# Adjusting strain along [110] under uniaxial stress to reach a target transverse strain in CaTi2PbO6 (P4mm)

For CaTi2PbO6 (P4mm), the strain along [110] under uniaxial stress is sought at which the transverse strain equals -0.84 % to within 0.10 %. The calculations employ LDA and were run in CP2K 2026.2. Only the settings -2.4, -1.2, +1.2 and +2.4 % are open to calculation in the present work.

The initial run was made at -2.4 % and produced 1.16 %. The value obtained so far is too high. Since a crystal that is stretched in one direction usually shrinks across it, the next run was made at +1.2 %, which gives -0.44 %. A linear estimate from the last two results places the target at about +2.1 %. The run was made at +2.4 %, the closest setting available, and yielded -0.87 %. The target of -0.84 % is thus reached at +2.4 %, where the value is -0.87 %.